Finding the strain along [001] under uniaxial stress that gives SiO2 (C2/c) a chosen minimum direct gap

The task is to find the strain along [001] under uniaxial stress at which the minimum direct gap of SiO2 (C2/c) reaches 5.587 eV, within 0.007 eV. Calculations with PBE in VASP answer it. Only -3, -1.5, 0, +1.5 and +3 % can be used. Other settings are not available for runs.

The first run is at +1.5 %. It gives 5.526 eV. The value is too low. With only one run, the right direction is unclear. The second run, at +3 %, gives 5.452 eV. The last two runs define a straight line. It meets the target near +0.3 %. The run is made at 0 %, the nearest setting, and gives 5.587 eV. The target is met. The search ends here, after three runs.

The table lists all runs described above. They appear in the order they were made.

<table>
<tr><th>strain (%)</th><th>minimum direct gap (eV)</th></tr>
<tr><td>1.5</td><td>5.526</td></tr>
<tr><td>3</td><td>5.452</td></tr>
<tr><td>0</td><td>5.587</td></tr>
</table>